We seek the thickness of a film with (110) faces at which AlP (zinc blende) has a band gap of 0.388 eV, to within 0.040 eV, and determine it with PBEsol+D3 calculations in GPAW. The crystal structures had been relaxed beforehand with another method, r2SCAN. For this question the available settings are 5.8, 9.7, 13.5 and 17.4 Å, and the answer must be drawn from among them.

The first run, at 17.4 Å, gives 1.105 eV.

The first run used a setting at one end of the available range, and its value came out too high. Only the settings on one side of it therefore remain, and the next is 9.7 Å, which gives 1.006 eV.

Continuing in the same direction to 5.8 Å, since the last step fell short, we find 0.377 eV.

This lies within the tolerance of the target, so the search ends after three runs.